The question was which of 14 crystals that contain tin has an effective hole mass of 1.04 mₑ, within 0.07 mₑ. The effective hole mass had to be calculated with r2SCAN in VASP for one candidate at a time. As a starting point, here are the minimum direct gaps of the candidates from earlier calculations.

```
candidate,structure,minimum direct gap (eV)
SnBrCl,Cmmm,2.196
Sn2Pb3Te4Se,R3m,0.545
Cs2BaSnBr2Cl4,I4/mmm,3.611
ZrSnSe4,I-4,1.419
MgSnO2,Pmmn,2.152
Cd2Ag4GeSnS8,Pm,0.885
ZnCdCu4Sn2S8,C2,0.389
SnO2,P4_2/nmc,1.783
Si2SnO6,C222,3.990
HfSiSn2O8,Pmmm,2.376
ZrPt2SnS8,C2/m,1.103
AlAgSnTe4,I-4,1.188
Si14GeSn,P-42m,0.497
HfSnO4,Cmmm,3.032
```

Among crystals that contain tin, a larger minimum direct gap has mostly gone together with a larger effective hole mass in earlier results, and this guided the search. The search began with Cd2Ag4GeSnS8, which gave 0.46 mₑ. The result being too low, the next candidate was SnO2, which has a larger minimum direct gap (1.783 eV). It gave 1.08 mₑ. This crystal is therefore the one sought, found after two runs.